Aim: find which of 16 crystals that contain indium reaches a band gap of 0.46 eV, give or take 0.10 eV. Method PBEsol, program ABINIT 10.8.3, one crystal at a time. For all candidates the mean atomic mass is known beforehand, as listed here:

```
candidate,mean atomic mass (u)
Ti2InB (P6_3/mmc),55.34
GaInSbP (P4mm),84.32
Ga2In2AsN3 (Pm),60.75
AlGaIn2As2P2 (Cmm2),67.27
Al2InN3 (Cc),35.13
Al3InB2P6 (Cm),33.60
AlInO3 (R-3c),37.96
Al2GaInO6 (Pm),33.45
Al4GaInN6 (Cm),31.38
In5Sb3P2 (Imm2),100.13
ScInO3 (R3c),41.55
CuInS2 (P6_3/mmc),60.62
GaIn3As4 (P-4m2),89.23
GaInSbAs (P3m1),95.31
AlGaInN3 (Cm),42.26
AlInAs2 (P3m1),72.91
```

Among crystals that contain indium, a higher mean atomic mass has mostly gone with a smaller band gap in earlier results, so I let the mean atomic mass guide my choice. I begin with GaInSbP and get 0.00 eV. Too low. I switch to a lower mean atomic mass, choosing AlInAs2 at 72.91 u: 0.42 eV. This is the crystal I was looking for, and the search ends after two runs.